The question is at which biaxial strain in the (010) plane the band gap of Ga4As3P (Pc) equals 0.95 eV, to within 0.03 eV. It is answered by r2SCAN calculations carried out in GPAW 26.7.0. Atomic positions and cell parameters were taken from a preceding PBEsol relaxation. Runs are available only at the following settings: 0, +1, +2 and +3 %.

The first run is made at 0 % and gives 1.34 eV. The initial run, at the outermost available setting, gave a value that is too high. One side of the range is left. +2 % is tried next and yields 0.94 eV. This value lies within the tolerance around the target of 0.95 eV, so the search stops here. The exact target value of 0.95 eV lies at about +1.95 %, according to interpolation between runs.